Choosing biaxial strain in the (001) plane to set the density of HfSnPb2O6 (P4mm)

Question: what biaxial strain in the (001) plane gives HfSnPb2O6 (P4mm) a density of 9.603 g/cm³, within 0.010 g/cm³? The runs below use PBEsol as implemented in VASP. Available settings: -1, -0.5, 0, +0.5 and +1 %. Calculations at other settings are not possible.

The first run, at 0 %, gives 9.663 g/cm³. My current result is too high, and stretching a crystal usually lowers its density. I therefore chose +1 % and obtained 9.540 g/cm³.

Fitting a straight line to the last two runs, I expect the target near +0.49 %. The run at +0.5 %, the nearest option, gives 9.603 g/cm³. It matches the target of 9.603 g/cm³ within the tolerance. Search complete.